## Band gap among crystals that contain zirconium

Which of 11 crystals that contain zirconium has a band gap of 1.414 eV, within 0.200 eV? The band gap is calculated with r2SCAN+D3(BJ) in VASP, one candidate at a time.

Values of the mean nearest-neighbour distance for all candidates were available from earlier calculations and are collected below.

```
candidate          mean nearest-neighbour distance (Å)
ZrHf3Se8 (P2/m)                                   2.66
ZrMoS4 (R3m)                                      2.49
ZrCl4 (P2/c)                                      2.39
ZrHfCl8 (P2)                                      2.38
ZrTiI8 (C2)                                       2.72
Zr2TeSeS2 (Pm)                                    2.63
ZrMo2O8 (C2/m)                                    1.79
ZrTaSe4 (P-3m1)                                   2.64
ZrSn2S6 (P-3m1)                                   2.57
ZrHf2TaSe8 (P2/m)                                 2.64
Zr2TeSeS2 (Cm)                                    2.64
```

The choice is guided by earlier results for crystals that contain zirconium, in which a larger mean nearest-neighbour distance mostly coincides with a smaller band gap.

1. For the first candidate, Zr2TeSeS2 (Cm), the band gap comes out as 0.000 eV.
2. The value is too low, so we turn to ZrCl4, whose mean nearest-neighbour distance is smaller at 2.39 Å. Its result is 3.965 eV.
3. Joining the last two results by a straight line gives about 2.55 Å as the mean nearest-neighbour distance for the target. ZrSn2S6, with 2.57 Å, is nearest among those left and gives 1.354 eV.

This crystal satisfies the tolerance and is the one looked for, and the search concludes after three runs.